Calculations with MACE-MPA-0+D3(BJ) in MACE 0.3.16 serve to determine the biaxial strain in the (001) plane at which Ga6As5P (Cm) reaches a volume per atom of 21.894 Å³, within 0.030 Å³. The accessible settings are limited to -2.25, -1.5, -0.75 and 0 %, and no intermediate values can be run.

A first run at -2.25 % yields 21.682 Å³. At this stage the value is too low. Given that stretching a crystal usually gives it more volume, -0.75 % is the setting to try next, and it gives 22.146 Å³. Using a straight line through the last two runs, the estimate is about -1.56 %. The nearest setting, -1.5 %, yields 21.913 Å³. Here the result falls within the tolerance, which concludes the search.

In order of execution, the runs discussed so far are summarized below.

| strain (%) | volume per atom (Å³) |
|---|---|
| -2.25 | 21.682 |
| -0.75 | 22.146 |
| -1.5 | 21.913 |